**Solving for biaxial strain in the (001) plane: the density of YSc2InN4 (P4mm)**

The task: find the biaxial strain in the (001) plane at which YSc2InN4 (P4mm) has a density of 5.896 g/cm³, to within 0.009 g/cm³. We compute with PET-MAD-S 1.6 in UPET. Runs are possible at -2.25, -1.5, -0.75 and 0 %, and at no other setting.

The search begins at 0 %, which gives 5.769 g/cm³. The current result is too low. We use the fact that stretching a crystal usually lowers its density and choose −0.75 % as the next setting. This run gives 5.823 g/cm³. A linear estimate puts the target at about −1.76 %. The closest available setting is −1.5 %, which yields 5.872 g/cm³. Still short of the target, we step further to −2.25 %, which returns 5.915 g/cm³. No available setting meets the tolerance. The neighbours −2.25 % and −1.5 % bracket the target 5.896 g/cm³, and −2.25 % comes closest with 5.915 g/cm³. Linear interpolation between them puts the target at about −1.92 %.